Finding the strain along [110] under uniaxial stress that gives SrSe (rock salt) the wanted band gap

To find the strain along [110] under uniaxial stress that brings the band gap of SrSe (rock salt) to 2.041 eV, within a tolerance of 0.006 eV, a sequence of PBEsol calculations was run with Quantum ESPRESSO 7.5. Only the settings -2.4, -1.6, -0.8 and 0 % are accessible to the calculations, which restricts the comparison to these points.

The opening run is made at −0.8 % and returns 2.000 eV. This value is too low, and since a single run cannot show which direction to take, a second run is made at 0 %, giving 2.037 eV. This value is within the tolerance of the target, so no further runs were needed, and the search was complete after two runs.